**Crystals of three elements with a desired volume per atom**

PET-OMat-S calculations in UPET, one candidate at a time, are used to find which of 12 crystals of three elements reaches a volume per atom of 16.52 Å³ within 0.20 Å³.

Already known for all candidates is the mean atomic mass, shown below.

```
candidate  structure  mean atomic mass (u)
W2SiC           R-3m                101.94
VNi3Si8         Cmmm                 37.64
Ta2InC      P6_3/mmc                122.18
GdMn2Ge2      I4/mmm                 82.48
Ta2NiO6          P-1                 57.40
Ni3Si2Ge      P2_1/m                 50.81
HfWSi           Ima2                130.14
Hf3Si3N8          R3                 52.27
Sc3Al5N8          Cm                 23.86
Ni3AuSn4        P2/m                105.99
CoRuMo4         R-3m                 90.63
Ta3Mo3C4        P3m1                 87.87
```

The choice is guided by earlier results for crystals of three elements: those with a higher mean atomic mass mostly have a larger volume per atom.

The first candidate, Sc3Al5N8, gives 11.99 Å³. The result falls short of the target. Next is Ta3Mo3C4, with a higher mean atomic mass of 87.87 u, which yields 12.33 Å³. The value is too low. HfWSi, with a higher mean atomic mass (130.14 u), gives 16.42 Å³. With this result, the crystal matching 16.52 Å³ is found.